# Films with (101) faces: selecting by ionisation energy

Question: which of 14 films with (101) faces has an ionisation energy of 6.8 eV, within 0.2 eV? The ionisation energy is calculated with PBEsol in the unnamed plane-wave code, one candidate at a time.

The table lists the mean nearest-neighbour distance of each candidate. The values come from earlier calculations.

<table>
<tr><th>candidate</th><th>crystal structure</th><th>film</th><th>mean nearest-neighbour distance (Å)</th></tr>
<tr><td>Zr5Se2O8(101)</td><td>–</td><td>15 Å, Se at the surface</td><td>2.183</td></tr>
<tr><td>TeO2(101)</td><td>P4_12_12</td><td>4.1 Å</td><td>1.912</td></tr>
<tr><td>Bi2TeO2(101)</td><td>I4/mmm</td><td>11.4 Å</td><td>2.403</td></tr>
<tr><td>ScVO4(101)</td><td>I4_1/a</td><td>13.2 Å</td><td>1.780</td></tr>
<tr><td>ZrO2(101)</td><td>–</td><td>15 Å, O at the surface</td><td>2.070</td></tr>
<tr><td>BaAlGeF(101)</td><td>P4/nmm</td><td>3.9 Å</td><td>2.511</td></tr>
<tr><td>SrAlGaS4(101)</td><td>P4/nbm</td><td>9.2 Å</td><td>2.311</td></tr>
<tr><td>Zr5S2O8(101)</td><td>–</td><td>15 Å, S at the surface</td><td>2.163</td></tr>
<tr><td>LiCuS(101)</td><td>P4_2/mmc</td><td>9.5 Å</td><td>2.317</td></tr>
<tr><td>GeO2(101)</td><td>P4_12_12</td><td>8.2 Å</td><td>1.765</td></tr>
<tr><td>Ge3S2O4(101)</td><td>–</td><td>7 Å, S at the surface</td><td>1.948</td></tr>
<tr><td>CaMoO4(101)</td><td>I4_1/a</td><td>14.2 Å</td><td>1.869</td></tr>
<tr><td>Ge3Se2O4(101)</td><td>–</td><td>7 Å, Se at the surface</td><td>1.976</td></tr>
<tr><td>MgTaNbO6(101)</td><td>P-42_1m</td><td>8.4 Å</td><td>1.898</td></tr>
</table>

Earlier data on films with (101) faces help here. Those with a larger mean nearest-neighbour distance tend to have a lower ionisation energy. So the mean nearest-neighbour distance points to the next candidate.

The search begins with SrAlGaS4(101), whose ionisation energy is 6.0 eV.

Since the result is too low, the next candidate has a smaller mean nearest-neighbour distance. This is Zr5Se2O8(101), with 2.183 Å. Its result: 5.9 eV.

With Zr5Se2O8(101) the result got worse, not better. So the mean nearest-neighbour distance is not the whole story. The search continues. Since the result is too low, the next candidate has a smaller mean nearest-neighbour distance. This is ZrO2(101), with 2.070 Å. Its result: 6.8 eV.

The result is within the tolerance. The search ends with this crystal.